# Selecting among point defects in crystals that contain nitrogen by change in volume per atom

This section records a search among 10 point defects in crystals that contain nitrogen for one with a change in volume per atom of 9.06 %, with a tolerance of 0.30 %. Candidates are calculated one after another with GFN1-xTB using tblite 0.8.0.

The table below gives the distance to the site's neighbours of each candidate, taken from earlier calculations.

| candidate | crystal structure | defect | mean distance to neighbours (Å) |
|---|---|---|---|
| B2PN | Cm | S-doped, cell of 24 atoms | 1.982 |
| Si5GeN8 | Cc | S-doped, cell of 28 atoms | 2.183 |
| B4PN3 | Cm | O-doped, cell of 40 atoms | 1.505 |
| TiN | rock salt | 12.5% S | 2.300 |
| Ti7C3N4 | R3m | 25% S | 2.519 |
| V2N | P-31m | C-doped, cell of 27 atoms | 2.037 |
| Ti4CN3 | P4/mmm | B-doped, cell of 32 atoms | 2.142 |
| Ti6CN5 | C2/m | 20% O | 2.159 |
| B2AsN | P-4m2 | Te-doped, cell of 32 atoms | 2.171 |
| Ti8N5 | P-4m2 | C-doped, cell of 26 atoms | 2.112 |

In earlier results for point defects in crystals that contain nitrogen, a larger change in volume per atom was mostly found where the distance to the site's neighbours was larger. This relation, limited to point defects in crystals that contain nitrogen, is used to select candidates. The search starts with S-doped Si5GeN8, which gives 4.75 %. This is too low, so the next candidate has a larger distance to the site's neighbours: Ti7C3N4 with 25% S, with 2.519 Å. It gives 9.00 %. The crystal sought has therefore been found, after two runs.